The question is at which biaxial strain in the (0001) plane the mean nearest-neighbour distance of Na5BrCl4 (R-3m) reaches 2.828 Å, within 0.003 Å. It is answered by PBEsol calculations in VASP 6.6.1. No settings other than -2.4, -1.2, 0, +1.2 and +2.4 % are accessible for the runs.

First, -1.2 % is tried. This gives 2.807 Å. It is known that stretching a crystal usually moves its atoms apart. With the current value too low, the search was therefore moved to +1.2 %, which gave 2.833 Å. Between -1.2 % and +1.2 % the target is crossed, so 0 % is calculated next, with 2.820 Å as the result. No available setting gives a result within the tolerance. The target of 2.828 Å lies between the results for the neighbouring settings 0 % and +1.2 %, but neither result is close enough. The closest is +1.2 %, with 2.833 Å. A straight line between the two results reaches 2.828 Å at about +0.7 %.